## Identification of a crystal with a given formation energy from among crystals that contain tin

From 11 crystals that contain tin, a crystal is to be identified whose formation energy is -1.689 eV/atom, within 0.070 eV/atom. The formation energy is obtained one candidate at a time from r2SCAN+rVV10 calculations in VASP.

For each candidate, the mean nearest-neighbour distance has already been calculated. The values are as follows.

```
candidate  structure  mean nearest-neighbour distance (Å)
CuAu2Sn      Heusler                               2.8339
PtSnS4          P2/m                               2.4253
BaSnBr2O2       P4mm                               2.5668
MoSnTe4         P3m1                               2.8417
GeSnSeS3        P3m1                               2.5235
MnNi6Sn       P4/mmm                               2.5147
MgSn5O6         Pmm2                               2.1304
SnICl           Pnma                               2.7719
SnTe          Cmc2_1                               2.9279
Sn3O4         P2_1/c                               2.0696
TiTaSn2O6       Pmm2                               2.0010
```

Since earlier results for crystals that contain tin show that a larger mean nearest-neighbour distance mostly accompanies a higher formation energy, this relation serves as a guide in choosing among the candidates.

For PtSnS4, the first candidate, the calculation gives -0.564 eV/atom. As the value exceeds the target, the next candidate should have a smaller mean nearest-neighbour distance. This is TiTaSn2O6, at 2.0010 Å, which gives -2.390 eV/atom. A straight line through the last two results puts the target at a mean nearest-neighbour distance of about 2.1639 Å. Of the crystals left, MgSn5O6 comes nearest, with 2.1304 Å. It gives -1.625 eV/atom. The search is thus complete: this crystal meets the requirement within the tolerance.